Out of 15 crystals that contain antimony, which has a minimum direct gap of 1.3 eV, within 0.1 eV? I computed candidates one after another with r2SCAN+D3(BJ) in GPAW. All structures had been relaxed with PBE before these runs.

Candidates and their known mean atomic mass:

| candidate | structure | mean atomic mass (u) |
|---|---|---|
| NaSbF4 | R-3m | 36.79 |
| InAlSb2 | P3m1 | 96.33 |
| Al4GaInSb6 | P3m1 | 85.25 |
| AlSb | zinc blende | 74.37 |
| AlGa2SbP2 | I-4m2 | 58.36 |
| AlGaSbAs | Pmm2 | 73.35 |
| Al5Sb2As2P | Imm2 | 55.92 |
| Al2SbAs | R3m | 62.66 |
| AlBSbAs | R3m | 58.62 |
| AlSb | wurtzite | 74.37 |
| Al2GaSb2As | Imm2 | 73.69 |
| AlInSbAs | R3m | 84.62 |
| Ga3Sb2P | I-4m2 | 80.61 |
| GaBSbAs | R3m | 69.30 |
| AlInSbAs | Pmm2 | 84.62 |

Going by past results for crystals that contain antimony, those with a higher mean atomic mass mostly show a smaller minimum direct gap, and the candidate is chosen accordingly.

Al4GaInSb6 goes first and gives a minimum direct gap of 0.5 eV. As the value fell short of the target, AlGaSbAs, whose mean atomic mass is lower at 73.35 u, was calculated next and gave 0.6 eV. Fell short. Next, AlBSbAs, whose mean atomic mass is lower at 58.62 u, gives 1.3 eV. It matches 1.3 eV, which ends the search after three runs.